Among 11 crystals of space group I-42m, a crystal with a longitudinal speed of sound of 7.5 km/s, to within 0.1 km/s, was sought. Candidates were calculated one after another with MACE-MPA-0, using MACE. The table below gives the known mean atomic mass of each candidate.

```
candidate,mean atomic mass (u)
Pd4Se3O,84.82
Al4AsP3,34.47
Al4GeSb2Te,68.96
CaZn3O4,37.53
Mg2InCuS4,44.40
ZnBeSn2As4,76.44
GaCd2AgSe4,89.79
In4SbP3,84.25
Cu2HgSiSe4,83.96
ZnAg2SnS4,66.01
HfMnCu2S4,61.09
```

Among crystals of space group I-42m, a higher mean atomic mass had been found mostly to go with a lower longitudinal speed of sound in earlier results. The search made use of this trend.

Starting with ZnAg2SnS4, the calculation gave 4.0 km/s. To raise the result, a candidate with a lower mean atomic mass was selected, namely CaZn3O4 (37.53 u). It gave 5.7 km/s. The value lay below the target, so the search moved to a lower mean atomic mass. For Al4AsP3, with 34.47 u, the calculation gave 7.5 km/s. The crystal was therefore the one sought, and the search concluded.